### Matching a desired band gap within a set of crystals that contain zirconium

Here we search 13 crystals that contain zirconium for one with a band gap of 0.63 eV, accepting a deviation of 0.10 eV. The calculations, made one candidate at a time, use LDA in CP2K.

The following table gives the mean nearest-neighbour distance for every candidate. These values were obtained in earlier calculations.

```
candidate          mean nearest-neighbour distance (Å)
ZrSi2O6 (C222)                                   1.645
ZrTi3N4O2 (Amm2)                                 1.881
ZrGeO4 (Cmmm)                                    1.922
ZrSi (Pnma)                                      2.570
ZrTiSe4 (P2_1/m)                                 2.586
ZrGe (Pnma)                                      2.655
Zr2Ti3N5 (C2/m)                                  2.107
ZrSeS (P3m1)                                     2.570
ZrTiSi2Ge2 (F222)                                2.609
ZrTiPb2O6 (R3m)                                  2.032
ZrS2 (P4_2/nmc)                                  2.521
ZrSi (Cmcm)                                      2.561
Zr5As3C2 (R-3m)                                  2.485
```

Within crystals that contain zirconium, earlier results show that the band gap is mostly smaller when the mean nearest-neighbour distance is larger. This observation guides the choice that follows. We begin with ZrSi2O6. Its band gap comes out as 4.96 eV. Because this is too high, the next run is for ZrGe, a crystal with a larger mean nearest-neighbour distance (2.655 Å). It yields 0.00 eV. From a straight line through the last two results we estimate a mean nearest-neighbour distance of about 2.527 Å. The best match among the remaining crystals is ZrS2 (2.521 Å), for which we find 0.63 eV. This is the crystal we were looking for, and the search ends here after three runs.